The question is which pressure brings the density of PbS (P6_3/mmc) to 6.31 g/cm³, within 0.04 g/cm³. Calculations with r2SCAN in the unnamed plane-wave code answer it. The available settings are -2, -1, 0, 0.3, 0.7, 1.5, 5, 7.5 and 10 GPa. No others can be run.

The search starts at 0 GPa. The result is 6.13 g/cm³. So far the result is too low. Since pressure raises the density, the next setting is 1.5 GPa. It gave 6.33 g/cm³. At 1.5 GPa, the result is 6.33 g/cm³. This meets the target of 6.31 g/cm³. The search took two runs. Exactly 6.31 g/cm³ corresponds to about 1.350 GPa, by interpolation between runs.